## Screening of films that contain cobalt for a specified net spin moment per atom

This memo sets out a search among 9 films that contain cobalt for a net spin moment per atom of 0.159 μB within 0.030 μB, calculating one candidate at a time with LDA in VASP. Structural relaxation was carried out separately, with PBEsol, prior to these calculations.

Values of density of states near the Fermi level from earlier calculations are available for all candidates and are given here.

```
candidate,crystal structure,film,DOS within 0.2 eV of the Fermi level (states/eV per atom)
CoPd(10-10),–,"9 Å, Co at the surface",1.679
CaCo2As2(101),I4/mmm,11.0 Å,0.758
AlCoNiRu(110),F-43m,8.1 Å,1.422
AlCoCu(110),half-Heusler,9.7 Å,0.821
Co2C(100),Pnnm,10.8 Å,1.013
MnCdCoSi(110),P4mm,7.8 Å,0.761
Co2Pd7(311),–,"10 Å, Co at the surface",1.619
ThCo2As2(100),P4/nmm,8.3 Å,0.824
Al2CoRu(110),P4/mmm,6.2 Å,1.065
```

In films that contain cobalt, earlier calculations show the net spin moment per atom tending to be larger when the density of states near the Fermi level is higher. Candidates are chosen with this in mind. The first candidate is ThCo2As2(100), with a net spin moment per atom of 0.055 μB. The value falls short of the target. We therefore moved to Co2C(100), whose density of states near the Fermi level is higher at 1.013 states/eV per atom, and obtained 0.177 μB. That identifies the crystal sought. The search is complete after two runs.